For ZrHf2TiN4 (C2/m), we look for the strain along [100] under uniaxial stress that brings the mean nearest-neighbour distance to 2.196 Å, allowing a deviation of 0.001 Å, and we do so by running PBEsol calculations in SIESTA. Here the choice is limited: a run can be performed at -2, -1, 0, +1 and +2 %, and at no other setting.

The first run, at 0 %, gives 2.201 Å. So far the result is too high. Physics tells us that stretching a crystal usually moves its atoms apart, and following that hint we move to -2 %, where the value comes out at 2.196 Å. Since this is within the tolerance of the target, the search ends at this point.